For Ta3NbO10 (Pm), we look for the pressure at which the density comes to 7.02 g/cm³, allowing a deviation of 0.03 g/cm³. Each run uses PBEsol in the unnamed code. Calculations are available only at the following settings: 0, 5, 10, 15 and 20 GPa.

To start, we try 0 GPa, which gives 6.84 g/cm³.
Physics tells us that pressure raises the density. With the current value too low, the search moves to 10 GPa, which gives 7.14 g/cm³.
The linear estimate from the last two runs is about 6.0 GPa. Taking the nearest setting, 5 GPa, we find 7.00 g/cm³.
The search ends at 5 GPa with 7.00 g/cm³, after three runs.

All of the runs discussed in the steps above are summarised in the table that follows, in the order they were made.

```
pressure (GPa)  density (g/cm³)
0                          6.84
10                         7.14
5                          7.00
```